### Target minimum direct gap among crystals of four elements

Among 16 crystals of four elements, a crystal with a minimum direct gap of 1.82 eV, within 0.20 eV, is sought. Each candidate is calculated in turn with HSE06 using the unnamed plane-wave code. For each candidate, the formation energy from previous calculations is given in the table below.

\begin{tabular}{lr}
\hline
candidate & formation energy (eV/atom) \\
\hline
GaInAg2S4 (I-4) & -0.604 \\
La2TaN3O (Immm) & -1.864 \\
La2AlInO6 (R-3) & -2.972 \\
BeCdSi2As4 (I-4) & -0.213 \\
Ba2YTaO6 (C2/m) & -3.295 \\
SiGe2SnO8 (Immm) & -1.880 \\
Ga3CuAs2Se2 (P-4m2) & -0.541 \\
Ba2LaTaO6 (Fm-3m) & -3.168 \\
YBiSeO2 (Cmcm) & -2.079 \\
Na2GaInS4 (I-4) & -1.043 \\
Sc2TaNbO8 (P2) & -3.290 \\
Ba3Zr2TiO9 (P-3m1) & -3.355 \\
MgCdPb2P4 (I-4) & -0.068 \\
AlGaIn2Sb4 (R3m) & -0.229 \\
MgCdPb2N4 (I-4) & 0.450 \\
Mg2ZnCdSe4 (I-42m) & -1.111 \\
\hline
\end{tabular}

As a guide, earlier data on crystals of four elements show that the minimum direct gap is mostly smaller for those whose formation energy is higher. For Ga3CuAs2Se2, the first candidate, the minimum direct gap comes out as 0.94 eV. This is below the target, so the next candidate has a lower formation energy: Mg2ZnCdSe4, with a formation energy of -1.111 eV/atom. It gives 2.64 eV. A straight line through the last two results puts the target at a formation energy of about -0.836 eV/atom. Of the remaining candidates, Na2GaInS4 comes nearest (-1.043 eV/atom) and gives 3.40 eV. With Na2GaInS4, the result moved away from the target instead of toward it. The formation energy evidently does not account for everything, and the search continues. Since the value exceeds the target, a crystal with a higher formation energy is chosen next. This is GaInAg2S4, at -0.604 eV/atom, which gives 1.85 eV. The search ends here, since this crystal meets the target within the tolerance.